## Finding a target formation energy among crystals that contain phosphorus

Among 11 crystals that contain phosphorus, one with a formation energy of -1.67 eV/atom ± 0.07 eV/atom is to be found. PBEsol calculations in SIESTA are made for one candidate at a time. From earlier calculations, the following values of volume per atom are available for the candidates:

```
candidate             volume per atom (Å³)
In5BSbAs4P (Pm)                      26.37
K4PbP2 (R-3m)                        36.96
Ca2SnPBr3 (P4/mmm)                   28.44
Bi4PClO4 (C2/m)                      18.53
Ti4CdP4S (I4/mmm)                    18.45
Ta2NbP3 (P-62m)                      17.57
Zr6P5C (C2/m)                        17.14
NaLi2LaP2 (P-3m1)                    18.85
Zr4PN3 (Pm-3m)                       13.52
TaNbP2O10 (P4mm)                     11.91
ZnSnSbP (I2_12_12_1)                 26.94
```

Among crystals that contain phosphorus, a larger volume per atom has mostly been found together with a higher formation energy in earlier results. The choice of the next candidate was guided by this.

For Ca2SnPBr3, the first candidate, a formation energy of -1.58 eV/atom is calculated.

The value lies above the target, and a candidate with a smaller volume per atom is taken: ZnSnSbP (26.94 Å³), which gives -0.02 eV/atom.

With ZnSnSbP, the result moved away from the target instead of toward it. The volume per atom is evidently not all that counts, and further candidates are tried. Since the value is too high, a smaller volume per atom is looked for. TaNbP2O10 (11.91 Å³) is chosen and gives -2.54 eV/atom.

The linear estimate from the last two results is a volume per atom of about 17.10 Å³. The remaining candidate nearest to that is Zr6P5C, at 17.14 Å³, and it gave -1.36 eV/atom.

Too high a value is found, so the search moves to a smaller volume per atom. For Zr4PN3, with 13.52 Å³, -1.68 eV/atom is obtained.

The search is complete at this point. The crystal sought is this one, found after five runs.